This page records a search among 12 crystals of space group R3 that contain phosphorus for an elastic constant C11 of 109.9 GPa, within 5.0 GPa. Each candidate is calculated in turn with MACE-MPA-0 in MACE.

The formation energy of each candidate, known from earlier calculations, is listed in the table below.

| candidate | formation energy (eV/atom) |
|---|---|
| GaIn6P7 | -0.253 |
| Li2BiPO6 | -1.742 |
| Al8AsP7 | -0.443 |
| In6SbAs4P | -0.222 |
| InSnPS6 | -0.164 |
| Ga5InAs4P2 | -0.341 |
| Pt4SbP7 | -0.576 |
| Ti3Ag2P6TeO24 | -2.352 |
| Ni4P3S5 | -0.342 |
| SnSbPS6 | -0.081 |
| AlGa4InP6 | -0.414 |
| Ti3CuAgP6TeO24 | -2.335 |

Previous calculations on crystals of space group R3 that contain phosphorus mostly show a lower elastic constant C11 for those with a higher formation energy. The search was guided accordingly.

1. Pt4SbP7 is calculated first, and its elastic constant C11 comes out as 303.5 GPa.
2. With the result above the target, SnSbPS6 is calculated next, as its formation energy of -0.081 eV/atom is higher. This yields 83.1 GPa.
3. Following a straight line through the last two results, a formation energy of about -0.141 eV/atom should fit. InSnPS6, with -0.164 eV/atom, is the nearest remaining and gives 95.3 GPa.
4. With the result below the target, Ni4P3S5 is calculated next, as its formation energy of -0.342 eV/atom is lower. This yields 176.8 GPa.
5. The linear estimate from the last two results is a formation energy of about -0.196 eV/atom. The remaining candidate nearest to that is In6SbAs4P, at -0.222 eV/atom, and it gave 79.7 GPa.
6. The result is below the target. Ga5InAs4P2, whose formation energy is lower (-0.341 eV/atom), is calculated next, and 111.2 GPa is obtained.

The target of 109.9 GPa is met within the tolerance, so this crystal is the one that was looked for.